**Finding the pressure at which HfTi7Si7Ge (Pm) reaches a target lattice parameter c**

Calculations with PBE in CP2K 2026.2 are used to locate the pressure at which HfTi7Si7Ge (Pm) has a lattice parameter c of 10.133 Å, within 0.005 Å. Calculations are available only at 0, 1.5, 3 and 4.5 GPa.

Beginning at 1.5 GPa, the calculation returns 10.101 Å.

It is known that pressure usually shortens the lattice parameters. Given a result that is too low, the search continued with 0 GPa, which gave 10.133 Å. The value falls within the tolerance, which ends the search after two runs.